**The density of crystals of the Cu3Au type that contain platinum: locating a target value**

The task is to find, among 9 crystals of the Cu3Au type that contain platinum, a crystal whose density is 18.22 g/cm³. A deviation of 0.30 g/cm³ is allowed. The calculations use LDA in the unnamed code, one crystal after another. Each candidate comes with a known mean atomic mass, shown in the table.

\begin{tabular}{lr}
\hline
candidate & mean atomic mass (u) \\
\hline
HgPt3 & 196 \\
InPt3 & 175 \\
TiPt3 & 158 \\
Pt3Pb & 198 \\
GaPt3 & 164 \\
ZrPt3 & 169 \\
Cu3Pt & 96 \\
V3Pt & 87 \\
AgPt3 & 173 \\
\hline
\end{tabular}

Earlier results for crystals of the Cu3Au type that contain platinum show that those with a higher mean atomic mass mostly have a higher density. We use this to choose the next candidate. Start with HgPt3. Its density is 20.82 g/cm³. Too high. We move to a lower mean atomic mass and choose GaPt3 (164 u). This gives 18.86 g/cm³. Draw a straight line through the last two points. It meets the target near a mean atomic mass of 154 u. The closest remaining candidate is TiPt3 (158 u). The result is 18.10 g/cm³. So this is the crystal we wanted. The search took three runs.